Among 12 crystals of space group P3m1, we look for one whose minimum direct gap comes to 3.07 eV, with a tolerance of 0.10 eV. We compute the minimum direct gap candidate by candidate, using HSE06@PBE in GPAW 26.7.0. Before these calculations, we relax the crystal structures with PBEsol.

Before the search, we collect the known mean atomic mass of every candidate in a table.

| candidate | mean atomic mass (u) |
|---|---|
| Ga4InBN6 | 40.71 |
| MgZnCd2Te4 | 103.11 |
| Al2SbP | 51.67 |
| Mg2Zn3PbTe6 | 101.46 |
| Cd3HgSeS3 | 89.12 |
| Cd3Te2S | 104.08 |
| Mg3Zn5SeS7 | 43.95 |
| Si2PbC3 | 49.90 |
| SiGe2PbO8 | 42.38 |
| Mg2Zn3CdS6 | 45.79 |
| Zn3BeS4 | 41.67 |
| Mg8SeS7 | 31.11 |

Among crystals of space group P3m1, a higher mean atomic mass mostly goes with a smaller minimum direct gap, according to earlier results. This guides which candidate I pick next.

The search opens with Cd3Te2S, which gives 0.87 eV. Because the result is too low, we move to a lower mean atomic mass and choose SiGe2PbO8 (42.38 u). Its result is 3.12 eV. The result falls within the tolerance, so this is the crystal the search is after.